Finding the biaxial strain in the (111) plane at which Cs4SeS4 (P-43m) reaches a target mean nearest-neighbour distance

The task is to find the biaxial strain in the (111) plane at which Cs4SeS4 (P-43m) has a mean nearest-neighbour distance of 2.8791 Å, to within 0.0004 Å. Calculations with PBEsol, performed in VASP, provide the answer. Each run must use one of the following settings: 0, +1.5, +3 and +4.5 %.

At +3 %, the calculation yields 2.8774 Å. Because the current value is too low and stretching a crystal usually moves its atoms apart, the setting is moved accordingly. The run at +4.5 % gives 2.8790 Å. With this value the target of 2.8791 Å is met within the tolerance, and the search is finished.